For HfTi3O8 (C2/m), the biaxial strain in the (001) plane is sought at which the volume per atom equals 11.399 Å³, with a tolerance of 0.020 Å³. The values are obtained from calculations with PET-OMat-S in UPET. Only the settings 0, +1.2, +2.4 and +3.6 % are accessible to calculation.

The starting point is 0 %, which gives 11.182 Å³. It is known that stretching a crystal usually gives it more volume. As the value at this stage is too low, the search proceeds to +2.4 %, which gives 11.395 Å³. With this result the target of 11.399 Å³ is met within the tolerance, and the search is complete.